Using rigid-ion Morse in LAMMPS, we search for the biaxial strain in the (111) plane that gives SrTiO3 (cubic perovskite) a mean nearest-neighbour distance of 2.127 Å, within 0.002 Å. The choice is limited to -1, 0, +1 and +2 %, because runs were possible only at these settings.

The search begins at 0 %, and the result there is 2.124 Å. Up to this point the value was too low. It is known that stretching a crystal usually moves its atoms apart, so the search moved to +1 % and obtained 2.132 Å. Both 0 % and +1 % miss the target of 2.127 Å, one from above and one from below, and no setting lies between them. The closer one is 0 %, which gave 2.124 Å. Drawing a straight line between the two results gives about +0.4 % for the target.